At which biaxial strain in the (0001) plane does the longitudinal speed of sound of Si3Sn (P3m1) reach 5.995 km/s, within 0.004 km/s? Calculations with PBEsol in Quantum ESPRESSO are used to find it. No settings other than -2.4, -1.6, -0.8 and 0 % can be run.

At 0 %, the result is 5.952 km/s. The value from the first run, taken at a range limit, is under the target. The search continues on the one open side with -1.6 %, which gives 6.020 km/s. From the last two runs, a linear estimate gives roughly -1.01 %. The closest setting that can be used is -0.8 %. It yields 5.996 km/s. This is within the tolerance, and the search ends after three runs.